# Locating the pressure that yields a desired density for CdAs2 (I4_122)

This section locates the pressure at which the calculated density of CdAs2 (I4_122) equals 6.413 g/cm³, within 0.030 g/cm³. All runs use LDA in Quantum ESPRESSO 7.5. Calculations are available only at 0, 1.5, 3 and 4.5 GPa.

We start at 0 GPa and obtain 6.146 g/cm³.

The value obtained so far is too low. It is known that pressure raises the density, so the search moves to 1.5 GPa and obtains 6.317 g/cm³.

Linear estimation from the two latest runs gives about 2.3 GPa. The nearest available setting is 3 GPa, which returns 6.476 g/cm³.

Between the neighbouring settings 1.5 GPa and 3 GPa, the results enclose the target of 6.413 g/cm³ without either falling inside the tolerance. The best available value is 6.476 g/cm³, obtained with 3 GPa. Interpolating linearly, the target would be reached at about 2.4 GPa.